Runs with PBE in Quantum ESPRESSO 7.5 are used to find the share of Si replaced by Ge at which SiPbC2 (P-4m2) reaches a band gap of 0.840 eV. A deviation of up to 0.040 eV is accepted. Calculations are available only at 0, 25, 50, 75 and 100 %.

A first calculation at 0 % yields 0.974 eV. A value that is too high came from the first run. That run used a setting at the end of the range. The remaining candidates all lie on one side. 50 % comes next. The result is 0.731 eV. The straight line through the last two points gives 28 %. The nearest possible setting is 25 %. There the value is 0.844 eV. This is within the tolerance. The search ends here.